Target: minimum direct gap = 1.4 eV ± 0.1 eV. Candidates: 8 sheets that contain molybdenum. Method: vdW-DF-cx in SIESTA 5.4.2, one candidate per run. The table lists the mean nearest-neighbour distance of each candidate as obtained in earlier calculations.

| candidate | form | mean nearest-neighbour distance (Å) |
|---|---|---|
| MoTe2 | single layer | 2.74 |
| MoTeSe | 4 layers | 2.62 |
| WMoTe2S2 | single layer | 2.53 |
| ZrMo2O8 | 2 layers | 1.80 |
| MoTeS | single layer | 2.54 |
| MoS2 | parallel, S over S | 2.41 |
| MoO3 | single layer | 1.78 |
| WMoS4 | 2 layers | 2.41 |

The choice is guided by earlier results for sheets that contain molybdenum, in which a larger mean nearest-neighbour distance was mostly accompanied by a smaller minimum direct gap.

1. Starting with MoS2, the calculated minimum direct gap is 1.8 eV.
2. The value is above the target, which calls for a larger mean nearest-neighbour distance. MoTeSe, at 2.62 Å, gives 1.2 eV.
3. A linear estimate gives about 2.55 Å for the mean nearest-neighbour distance required. Among the candidates not yet calculated, MoTeS is closest at 2.54 Å. Its result is 1.5 eV.

With this result the crystal matches the target of 1.4 eV within the tolerance, and the search stops.